Which biaxial strain in the (0001) plane gives VAl (WC type) a Fermi velocity of 3.563 ×10⁵ m/s? The tolerance is 0.010 ×10⁵ m/s. Runs with PBEsol in Quantum ESPRESSO 7.5 settle this. Only the settings 0, +1.5, +3 and +4.5 % are available for runs.

Starting at 0 % gives a value of 3.631 ×10⁵ m/s.

The first setting tried was the outermost one available. The value it produced was too high. Only one direction is left open. The next run uses +3 % and returns 3.594 ×10⁵ m/s.

A straight line through the last two runs reaches the target at about +5.5 %. The nearest available setting is +4.5 %. It gives 3.528 ×10⁵ m/s.

No available setting meets the target of 3.563 ×10⁵ m/s. The two neighbouring settings +3 % and +4.5 % bracket it. Both results fall outside the tolerance. The nearest is +3 %, which gives 3.594 ×10⁵ m/s. Linear interpolation puts the target near +3.7 %.

All runs described above appear in the following table. They are given in the order of execution.

| strain (%) | mean Fermi velocity (×10⁵ m/s) |
|---|---|
| 0 | 3.631 |
| 3 | 3.594 |
| 4.5 | 3.528 |